The volume per atom of ScPdSb (half-Heusler) as a function of share of Pd replaced by Pt: work so far

For ScPdSb (half-Heusler), the task is to tune the share of Pd replaced by Pt until the volume per atom is 21.363 Å³, within 0.005 Å³. Each setting is calculated with r2SCAN in the unnamed plane-wave code. Only the settings 0, 25, 50, 75 and 100 % are available for runs.

The search begins at 25 %, with a result of 21.288 Å³.
That is too low, and one run does not tell us which way to go, so we made a second run at 50 %. It gives 21.315 Å³.
A straight line through the last two runs reaches the target at about 94 %. The nearest setting available is 100 %, and it gives 21.360 Å³.
That meets the target of 21.363 Å³ within the tolerance, which ends the search after three runs.